We look for the biaxial strain in the (001) plane that brings the minimum optical phonon frequency of SmMn2Si2 (I4/mmm) to 144.29 cm⁻¹, allowing a tolerance of 0.60 cm⁻¹. The calculations use MACE-MPA-0 in MACE. Calculations are available only at -3, -2, -1 and 0 %, so the answer has to be one of these settings.

Starting at 0 %, we find 142.24 cm⁻¹. Too low at the outermost setting: the remaining candidates all lie on one side. Moving to -1 %, we obtain 145.45 cm⁻¹. So the search ends without a match. Between -1 % and 0 % the result passes through 144.29 cm⁻¹, but neither setting lands within the tolerance. The nearer is -1 % (145.45 cm⁻¹). Interpolating linearly, the target would be met at about -0.6 %.